The question is which of 9 crystals that contain silver has a band gap of 3.2 eV, within 0.1 eV. Candidates were calculated one after another with evGW0@r2SCAN using VASP. The crystal structures had previously been relaxed with HSE06.

The candidates are listed below together with their known mean atomic mass.

```
candidate            mean atomic mass (u)
GaInAg2TeSe3 (P1)                   95.60
CdAg2SnTe3S (Cc)                   107.71
Mg2GaAgS4 (I-42m)                   44.31
Al2Ag2TeSe3 (C2)                    79.28
Ga2Ag2TeSe3 (C2)                    89.96
Mg4GaInAg2S8 (Amm2)                 47.12
InAgSe2 (I-42d)                     95.16
In2Ag2TeSe3 (C2)                   101.24
Mg2InAgS4 (I-42m)                   49.94
```

In the search, use was made of the tendency, seen in earlier results for crystals that contain silver, of a higher mean atomic mass to go mostly with a smaller band gap.

The first candidate is CdAg2SnTe3S, whose band gap was calculated as 0.3 eV. Too low a result led to the choice of a crystal with a lower mean atomic mass, namely Mg2InAgS4 (49.94 u), which yielded 3.2 eV. With this, the sought crystal was found after two runs in total.